**Computational search for a given longitudinal speed of sound in crystals of space group Cm**

PET-OMat-S calculations in UPET are used to identify, among 9 crystals of space group Cm, a crystal whose longitudinal speed of sound equals 2.516 km/s within 0.200 km/s. One candidate is calculated at a time.

For every candidate, the mean atomic mass is already available and is listed below.

| candidate | mean atomic mass (u) |
|---|---|
| Ge2BiSb3Te8 | 124.31 |
| Nb3Co6CuW3 | 95.95 |
| Ca4IBr7 | 70.55 |
| Al5InAs5P | 54.61 |
| Si4PbC5 | 37.96 |
| Nb3CrC2N2 | 47.84 |
| Al6SbN5 | 29.47 |
| Ge6SnPbTe8 | 111.41 |
| ScAl2GaIn2N6 | 40.19 |

Earlier results for crystals of space group Cm show that a higher mean atomic mass mostly goes with a lower longitudinal speed of sound, and this trend is used to guide the choice of candidates. A value of 2.971 km/s is obtained for Ge6SnPbTe8, the first candidate. The result lies above the target, and the next candidate is therefore Ge2BiSb3Te8, whose mean atomic mass is higher at 124.31 u. A value of 2.543 km/s is obtained. The target of 2.516 km/s is thus met by this crystal, and no further candidates were examined.